At which shear strain between [001] and [100] does the mean nearest-neighbour distance of CoNiSiGe (Pmc2_1) come to 2.2773 Å, within 0.0005 Å? The question is addressed by calculations with PET-OMAD-S, carried out in UPET 0.3.1. Calculations are available only at 0, +1.8, +3.6 and +5.4 %, so the question can be answered only for these settings.

Starting at 0 %, the calculation returns 2.2838 Å. Because the opening run at the extreme end of the range already produced a value above the target, the search could move in one direction only. At +1.8 % the result was 2.2807 Å. Drawing a straight line through the two most recent results puts the target near +3.8 %. The closest setting that can be used, +3.6 %, yields 2.2771 Å. In total three runs were needed, as this result falls within the tolerance.